The density of Ni4Ir5 (I4/mmm) depends on the share of Ir replaced by Fe, and the task is to find the setting at which it equals 10.4 g/cm³ within 0.4 g/cm³. All calculations use r2SCAN in VASP 6.6.1. Runs can be carried out only at 0, 40, 60, 80 and 100 %, so the answer has to be found among these settings.

The first calculation, at 0 %, gives 17.1 g/cm³.
The search began at one of the two extreme settings, and the value obtained there was too high. This leaves only the settings on a single side as options, and 60 % was run next. It gave 12.1 g/cm³.
By a linear estimate from the two most recent runs, the target lies at about 80 %. The calculation at the nearest available setting, 80 %, gives 10.2 g/cm³.
The value now agrees with the target of 10.4 g/cm³ within the tolerance, and the search is complete after three runs.

The runs discussed so far are summarised in the table below, which keeps the order in which they were performed.

| share replaced (%) | density (g/cm³) |
|---|---|
| 0 | 17.1 |
| 60 | 12.1 |
| 80 | 10.2 |